Aim: find the biaxial strain in the (110) plane at which CdO (zinc blende) has a density of 6.766 g/cm³ (tolerance 0.008 g/cm³). Method: LDA, run in CP2K 2026.2. Only -2, -1, 0, +1 and +2 % can be run, and nothing else is available.

At 0 % the result is 6.727 g/cm³. −2 % next, because the value is too low and stretching a crystal usually lowers its density. Result: 6.816 g/cm³. The last two runs, joined by a straight line, meet the target at roughly −0.9 %. Using −1 %, the nearest available, gives 6.769 g/cm³. This is close enough to 6.766 g/cm³, so the search ends here, after three runs.